Candidates for a given band gap from crystals that contain potassium

This search covers 10 crystals that contain potassium. The target is a band gap of 0.825 eV, within 0.200 eV. WC calculations in GPAW 26.7.0 are run for one candidate at a time. The crystal structures were relaxed beforehand with r2SCAN. The known mean atomic mass of each candidate is given in the following table.

| candidate | structure | mean atomic mass (u) |
|---|---|---|
| KLaZrSnO6 | I-4 | 48.4 |
| KYHf2O6 | Amm2 | 58.1 |
| K3AuSi4 | Pmmn | 53.3 |
| KLaHf2O6 | Amm2 | 63.1 |
| KClO3 | Pnma | 24.5 |
| KIO3 | P6_3 | 42.8 |
| K2TeBrF6 | Fm-3m | 40.0 |
| KAsTe2 | P4/mbm | 92.3 |
| KPbP | Imma | 92.4 |
| K3AuGe4 | Pmmn | 75.6 |

Within crystals that contain potassium, the mean atomic masses and band gaps from earlier results mostly move in opposite directions. A higher mean atomic mass thus points to a smaller band gap. This guides which candidate is tried next.

Candidate one is KPbP. Its calculated band gap is 0.000 eV. The target is higher than this result. A candidate with a lower mean atomic mass is therefore chosen. KAsTe2, at 92.3 u, gives 0.000 eV. Too low, so we move to a lower mean atomic mass. The candidate is K3AuGe4, at 75.6 u. The calculation yields 0.783 eV. This matches the target of 0.825 eV within the tolerance. It is the crystal that was sought.